Among 11 crystals that contain zirconium, one with a mean nearest-neighbour distance of 2.64 Å, within 0.02 Å, is sought. The mean nearest-neighbour distance is obtained with MACE-MPA-0+D3(BJ) in MACE, one candidate per run. The mean atomic mass is already known for every candidate and is listed below.

| candidate | structure | mean atomic mass (u) |
|---|---|---|
| ZrHfS4 | C2/m | 66 |
| ZrHfTiSiS8 | I-4 | 50 |
| ZrSi3O8 | P3m1 | 25 |
| ZrSnSe2S2 | Pm | 72 |
| ZrHf3Se8 | P-3m1 | 105 |
| ZrBr2Cl2 | P2 | 64 |
| LaZrNO2 | Imma | 55 |
| ZrHf2SnS8 | P2/m | 69 |
| ZrHf2SnSe8 | I-42m | 100 |
| BaZr2PbO6 | Pmm2 | 62 |
| Zr2Hf3S10 | C2/m | 69 |

The choice is guided by earlier results for crystals that contain zirconium: a larger mean nearest-neighbour distance is mostly found where the mean atomic mass is higher.

1. The first candidate is ZrSi3O8, with a mean nearest-neighbour distance of 1.65 Å.
2. The value falls short of the target, so the search moves to a higher mean atomic mass. ZrHf2SnSe8, at 100 u, gives 2.63 Å.

With this result the target of 2.64 Å is met, and the search stops after two runs.